Which of 10 crystals that contain bromine has a formation energy of -2.542 eV/atom, within 0.040 eV/atom? We calculated the formation energy one candidate at a time with PBE+U in VASP 6.6.1. The mean atomic mass, already known for every candidate, is listed below.

```
candidate    structure  mean atomic mass (u)
GdAg3Br6           R-3                 96.03
GdSBr           P2_1/c                 89.74
Gd5Sb2BrO10       C2/m                 70.54
EuAlBrO2          C2/m                 58.17
SrGdBrO2          Cmcm                 71.35
BaGdBr5           C2/c                 99.16
SrEu4Br10         R-3m                 99.63
Gd3Si2BrO8        Ima2                 52.56
RbEuBr3           Cmcm                 95.43
GdCdBrO2        P2_1/m                 76.31
```

For crystals that contain bromine, earlier results show a higher formation energy mostly where the mean atomic mass is higher, so this trend guides the search.

1. Starting with SrGdBrO2, we obtain -3.220 eV/atom.
2. The value is below the target, and the next candidate therefore has a higher mean atomic mass. For GdSBr, with 89.74 u, the result is -2.323 eV/atom.
3. The value is above the target, and the next candidate therefore has a lower mean atomic mass. For GdCdBrO2, with 76.31 u, the result is -2.480 eV/atom.

Taken together, the results so far and the rule guiding the search place the wanted crystal at a mean atomic mass between 71.35 u and 76.31 u, but none of the remaining untried candidates falls in that range. The closest result was that of GdCdBrO2, at -2.480 eV/atom, so the search ends here after three runs without a match.